Calculations with PBE in Quantum ESPRESSO 7.5 are used to find the strain along [111] under uniaxial stress at which the transverse strain of LiH (rock salt) equals 0.039 % to within 0.008 %. Only the settings -2, -1, +1 and +2 % were available for the runs.

With +2 % as the first setting, the result is −0.049 %. It is known that a crystal that is stretched in one direction usually shrinks across it. With the present value too low, the next run therefore uses +1 %, which yields −0.033 %. Moving on in the same direction, the next run is at −1 % and gives 0.045 %. Since this result is close enough to the target of 0.039 %, the search ends. An interpolation between the runs puts exactly 0.039 % at about −0.85 %.